Target change in volume per atom of Ba3ZrSn2O9 (P4/mmm): determination of the pressure

At which pressure does the change in volume per atom of Ba3ZrSn2O9 (P4/mmm) reach -3.418 %, within 0.200 %? Calculations with PBEsol in VASP answer this. Runs can be performed at 2, 4, 6 and 8 GPa and at no other setting.

First run: 2 GPa, with -1.244 %.

The first run used an extreme setting and gave a value that is too high, which leaves settings on one side only. The next is 6 GPa, giving -3.506 %.

The result is within the tolerance, so the search stops here, after two runs.

Between the runs, interpolation gives -3.418 % at about 5.84 GPa.